### Searching crystals of space group Pmm2 for a target formation energy

Which of these 11 crystals of space group Pmm2 comes to a formation energy of −3.23 eV/atom, within 0.10 eV/atom? Each is calculated in turn with SevenNet-0+D3(BJ) using SevenNet.

Previous calculations supply the following values of volume per atom:

\begin{tabular}{lr}
\hline
candidate & volume per atom (Å³) \\
\hline
Na2TaNbO6 & 12.63 \\
SrMgHfTiO6 & 13.21 \\
B2SbAs & 15.75 \\
Al2SbAs & 25.63 \\
Zr2HfTiO8 & 10.91 \\
In2SbAs & 31.63 \\
Zr2SeO3 & 17.46 \\
SrMgHfPbO6 & 14.82 \\
Ga2SbAs & 25.56 \\
Sr2ZrTiO6 & 13.52 \\
In2BrClO2 & 20.96 \\
\hline
\end{tabular}

For crystals of space group Pmm2, previous calculations show a trend: the volume per atom and the formation energy mostly rise together. A larger volume per atom therefore suggests a higher formation energy.

The first candidate is In2BrClO2, with a formation energy of −1.48 eV/atom. Too high. The next candidate should have a smaller volume per atom, so we take Na2TaNbO6 (12.63 Å³). Its result is −2.58 eV/atom. The result is above the target. We turn to Zr2HfTiO8, whose volume per atom is smaller at 10.91 Å³, and obtain −3.32 eV/atom. That settles the search: this crystal is the one wanted.